The search looks for the biaxial strain in the (001) plane that brings the density of RuGe (P2_13) to 10.01 g/cm³ within 0.03 g/cm³, using PBEsol calculations in VASP 6.6.1. The available settings are -3, -1.5, 0, +1.5 and +3 %. Runs at other settings are not possible.

The first run, at 0 %, gives 10.23 g/cm³.
So far the value is too high. Given that stretching a crystal usually lowers its density, +1.5 % is run next and produces 10.10 g/cm³.
The last two runs give a linear estimate of about +2.5 %, so the next run is at +3 %, the nearest available setting. It gives 9.96 g/cm³.
No setting meets the tolerance. +1.5 % and +3 % are neighbours whose results bracket 10.01 g/cm³, and the closer of the two is +3 % at 9.96 g/cm³. Linear interpolation places the target near +2.5 %.

The complete list of runs, in chronological order, is as follows.

| strain (%) | density (g/cm³) |
|---|---|
| 0 | 10.23 |
| 1.5 | 10.10 |
| 3 | 9.96 |